A crystal with a bulk modulus of 187.70 GPa within 4.00 GPa is sought among 8 crystals of space group R-3c. The calculations, performed one candidate at a time, employ PET-OMat-S in UPET 0.3.1.

The following table gives the volume per atom of the candidates, taken from previous calculations.

| candidate | volume per atom (Å³) |
|---|---|
| InBO3 | 10.90 |
| GaBO3 | 8.93 |
| Al2Se3 | 21.07 |
| VBO3 | 9.40 |
| CrAl5 | 14.85 |
| Sr3As2 | 37.72 |
| Al5Cu | 15.63 |
| AlBO3 | 8.14 |

For crystals of space group R-3c, prior data suggest that the volume per atom and the bulk modulus move in opposite directions: a larger volume per atom mostly coincides with a lower bulk modulus. This relation is used to guide the search. Calculation of the bulk modulus of Al2Se3, the first candidate, gives 74.85 GPa. The value lies below the target. The next candidate, AlBO3, has a smaller volume per atom of 8.14 Å³ and gives 199.70 GPa. Drawing a straight line through the last two points, the target corresponds to a volume per atom near 9.38 Å³. Of those left, VBO3 is closest at 9.40 Å³, and its result is 186.85 GPa. This crystal is therefore the one sought, and the search ends after three runs.